At which biaxial strain in the (010) plane does the minimum direct gap of Si2N2O (Cmc2_1) come to 5.165 eV, within 0.050 eV? I settle this with PBE calculations in Quantum ESPRESSO. My calculations are restricted to the settings -3, -1.5, 0, +1.5 and +3 %, so I cannot evaluate any value in between.

Run 1 is at +1.5 %. It gives 4.662 eV. This is too low. With only one run, I cannot tell which way to go, so I try 0 % next. It gives 4.930 eV. I estimate the target at about -1.3 % with a straight line through the previous two runs. Running at -1.5 %, the nearest setting, I obtain 5.183 eV. That meets the target of 5.165 eV within the tolerance, and the search ends after three runs.